### Crystals that contain indium: selection by effective electron mass

This search looks for a crystal among 12 crystals that contain indium whose effective electron mass comes to 0.088 mₑ, to within 0.010 mₑ. Each is calculated in turn with PBEsol in the unnamed code. Minimum direct gap of the candidates, from earlier calculations:

```
candidate         minimum direct gap (eV)
AlIn2BN4 (I-4)                       1.49
AlGa2InS6 (R3)                       1.14
Sc2GaIn2N5 (Cm)                      1.93
AlGa2In2P5 (Cm)                      1.33
YAlInN3 (P3m1)                       1.91
ScInO3 (Cm)                          2.51
In7AsP6 (Cm)                         0.40
YIn4N5 (C2/m)                        0.57
Al3InN4 (P3m1)                       1.40
GaInAg2O4 (C2/m)                     0.81
GaInS3 (R3c)                         0.53
BaInIO2 (Cmcm)                       2.51
```

Earlier results for crystals that contain indium show that a larger minimum direct gap mostly comes with a larger effective electron mass. This guides the choice of candidate.

Starting with AlGa2InS6, the effective electron mass comes out as 0.108 mₑ. This is too high, so a crystal with a smaller minimum direct gap comes next: GaInAg2O4, whose minimum direct gap is 0.81 eV. It gives 0.302 mₑ. GaInAg2O4 goes the wrong way. Minimum direct gap alone does not decide the outcome. Result too high. Next candidate In7AsP6, minimum direct gap 0.40 eV, smaller than before. Result 0.034 mₑ. A straight line through the last two results puts the target at a minimum direct gap of about 0.48 eV. Closest remaining: GaInS3 (0.53 eV), giving 0.069 mₑ. From a linear estimate, the target lies at a minimum direct gap of about 0.60 eV. YIn4N5 has 0.57 eV and yields 0.094 mₑ. This crystal is the one the search was looking for.